The question here is which of 12 crystals of the CdI2 type has a Fermi velocity of 6.0 ×10⁵ m/s, within 0.1 ×10⁵ m/s, where the Fermi velocity is calculated with PBEsol in GPAW one candidate at a time. The geometries were taken from an earlier relaxation with PBE+D3(BJ).

The mean atomic mass is already known for every candidate and is listed below.

| candidate | mean atomic mass (u) |
|---|---|
| HfTe2 | 145 |
| TiS2 | 37 |
| TaS2 | 82 |
| ZrTe2 | 115 |
| TiSe2 | 69 |
| TiTe2 | 101 |
| RhTe2 | 119 |
| NbS2 | 52 |
| VS2 | 38 |
| GeSe2 | 77 |
| PtTe2 | 150 |
| RuS2 | 55 |

For crystals of the CdI2 type, earlier results suggest that the mean atomic mass and the Fermi velocity mostly rise together, so those with a higher mean atomic mass tend to have a higher Fermi velocity. This guides the choice. For RuS2, the first candidate, the calculation yields 2.5 ×10⁵ m/s. Below target. The next choice is PtTe2, with a higher mean atomic mass of 150 u. Its result is 6.0 ×10⁵ m/s. That matches the target of 6.0 ×10⁵ m/s closely enough, and this crystal is the one the search was after.